Solution: choosing the biaxial strain in the (001) plane that gives Fe2Co3Ni2Pt (Pmmm) its wanted volume per atom

Using PBEsol in the unnamed plane-wave code, runs at several settings of biaxial strain in the (001) plane are made until the volume per atom of Fe2Co3Ni2Pt (Pmmm) lies within 0.010 Å³ of 10.992 Å³. Results can be obtained for -3, -2, -1 and 0 %, and for no other settings.

Run one is made at 0 % and gives 11.272 Å³.

The value so far is too high. Since stretching a crystal usually gives it more volume, the next setting is -1 %, which gives 11.183 Å³.

Drawing a straight line through the last two results puts the target at about -3.1 %, so -3 % is run next and gives 10.996 Å³.

That result is close enough to the target of 10.992 Å³, and the search stops after three runs.